Here we search 11 crystals of space group Pnma for a band gap of 1.760 eV, to within 0.100 eV. Each candidate is calculated in turn with PBEsol, using Quantum ESPRESSO 7.5.

The table below shows each candidate's formation energy, as found in earlier calculations.

| candidate | formation energy (eV/atom) |
|---|---|
| YAlO3 | −3.444 |
| TaIrSi | −0.856 |
| SrNiO2 | −1.715 |
| BiSeCl | −0.668 |
| Rh2Sn | −0.381 |
| ZrPtSi | −1.241 |
| GaHO2 | −1.669 |
| LiHgPO4 | −1.807 |
| ZrGeO3 | −2.413 |
| Cu2Ge | 0.037 |
| LiFePO4 | −1.991 |

Among crystals of space group Pnma, a higher formation energy has mostly gone with a smaller band gap in earlier results. That is used here to pick candidates. Candidate one is YAlO3, and it gives 5.667 eV. That is too high, so a crystal with a higher formation energy is next: ZrPtSi, whose formation energy is −1.241 eV/atom. It gives 0.000 eV. Joining the last two results with a straight line suggests a formation energy near −1.925 eV/atom. Among those left, LiFePO4 is nearest with −1.991 eV/atom. It comes out at 0.185 eV. Below target. Next is ZrGeO3, chosen for its lower formation energy (−2.413 eV/atom), and it gives 2.079 eV. The results so far, together with the search rule, narrow the wanted formation energy to between −2.413 eV/atom and −1.991 eV/atom. Unfortunately, no candidate left to try falls there, so the search ends here. The closest value we saw was 2.079 eV, for ZrGeO3.